Pressure needed for a given maximum zone-centre phonon frequency without LO shift in CaMg2Sb2 (P-3m1)

Which pressure gives CaMg2Sb2 (P-3m1) a maximum zone-centre phonon frequency without LO shift of 264.37 cm⁻¹, within 2.00 cm⁻¹? Runs with PBEsol in VASP settle it. Calculations can be done at 0, 2, 4, 6 and 8 GPa and at no other setting.

First run: 0 GPa, result 244.18 cm⁻¹. Starting at the extreme setting left a value that is too low. Every remaining setting lies on one side. The next run uses 4 GPa and gives 264.82 cm⁻¹. This meets the target of 264.37 cm⁻¹ within the tolerance, and the search ends after two runs.